This section describes a search among 15 crystals with the spinel structure that contain oxygen for a band gap of 3.8 eV, with a tolerance of 0.1 eV. Calculations are performed with PBEsol in FLEUR, one candidate at a time. Relaxed structures from PBE served as input for the calculations reported here. Known values of the mean atomic mass for the candidates are collected in the table below.

```
candidate  mean atomic mass (u)
ZnIn2O4                    51.3
Mg2PbO4                    45.7
In2CuO4                    51.0
ZnAl2O4                    26.2
CaRh2O4                    44.3
Sc2CdO4                    38.0
MgIn2O4                    45.4
Mg2SnO4                    33.0
ZnNi2O4                    35.3
ZnGa2O4                    38.4
MgGa2O4                    32.5
CdAl2O4                    32.9
Ga2CuO4                    38.1
Ga2CdO4                    45.1
MgRh2O4                    42.0
```

For crystals with the spinel structure that contain oxygen, it is known from earlier results that a higher mean atomic mass is mostly accompanied by a smaller band gap. This trend is used to select the next candidate.

The first candidate is ZnNi2O4, for which a band gap of 0.0 eV is obtained. The last result falls short of the target. A candidate with a lower mean atomic mass is therefore calculated: ZnAl2O4 (26.2 u), which yields 3.8 eV. The target is thereby met within the tolerance, and this crystal is taken as the one looked for.